## Screening crystals of space group R-3 by minimum direct gap

Among 10 crystals of space group R-3, we look for a minimum direct gap of 1.91 eV, with a tolerance of 0.10 eV. The minimum direct gap is calculated with rVV10 in VASP, one crystal after another. The mean atomic mass is already known for every candidate and is listed below.

| candidate | mean atomic mass (u) |
|---|---|
| SiBiTe3 | 124 |
| FeBr3 | 74 |
| AlCl3 | 33 |
| ZrCu2Cl6 | 48 |
| ScCl3 | 38 |
| FeCl3 | 41 |
| Cu2SnCl6 | 51 |
| CrCl3 | 40 |
| MgPSe3 | 58 |
| MnSbS3 | 55 |

For crystals of space group R-3, earlier results suggest that as the mean atomic mass rises, the minimum direct gap tends to fall. That helps in choosing which candidate to try.

1. Our first choice is SiBiTe3, with a result of 0.43 eV.
2. This is too low, so we go to a crystal with a lower mean atomic mass: MgPSe3, whose mean atomic mass is 58 u. It gives 1.91 eV.

This crystal is the one we were looking for.